At which strain along [100] under uniaxial stress does the band gap of Sr2In2O5 (Ima2) reach 0.978 eV, within 0.004 eV? Calculations with PBE in GPAW 26.7.0 are used to answer this question. Before these calculations, the structures were relaxed with a different method, r2SCAN. Within this study, a crystal can be computed at -0.8, 0, +0.8 and +1.6 % only.

At -0.8 %, the starting point, the calculation returns 1.060 eV. Since the first run already used an extreme setting and its result came out too high, there was no choice about the direction of the next step. That step was 0 %, with a result of 1.034 eV.

A straight line through the previous two results meets the target at approximately +1.72 %. Running at the nearest available setting, +1.6 %, gives 0.978 eV. The value is acceptably close to 0.978 eV, and no further runs are required.